We look for a crystal among 13 crystals of four elements whose maximum zone-centre phonon frequency without LO shift is 275.8 cm⁻¹, within 20.0 cm⁻¹. The maximum zone-centre phonon frequency without LO shift is calculated with r2SCAN, using the unnamed code, for one candidate after the other.

The volume per atom of each candidate is known from earlier calculations and is listed below.

```
candidate   structure  volume per atom (Å³)
CaGaAsO        P6_3mc                 18.86
KLaSn2O6       P4/mmm                 13.38
TaVWC2            R3m                 11.44
Ba2CdSe2F2      P-4m2                 25.12
GaIn5SbN5        P3m1                 17.60
K4TaSbO6           P3                 17.14
CdAu2GeSe4      I-42m                 26.11
Zn4SiSnO8         I-4                 12.33
K2TaSbO6        Fm-3m                 12.55
Cu2GePbS4         I-4                 21.75
LiAl2AgS4         I-4                 20.53
CoCuAgSn         Pmmm                 14.76
AlGa2In2P5        R3m                 22.46
```

Earlier results for crystals of four elements show that those with a larger volume per atom mostly have a lower maximum zone-centre phonon frequency without LO shift. We use this to guide the choice of the next candidate.

The first candidate is CdAu2GeSe4, with a maximum zone-centre phonon frequency without LO shift of 247.8 cm⁻¹. The value falls short of the target, so we go to a smaller volume per atom. For Ba2CdSe2F2 (volume per atom 25.12 Å³), the result is 282.1 cm⁻¹. That is close enough to 275.8 cm⁻¹, and the search among the crystals is complete.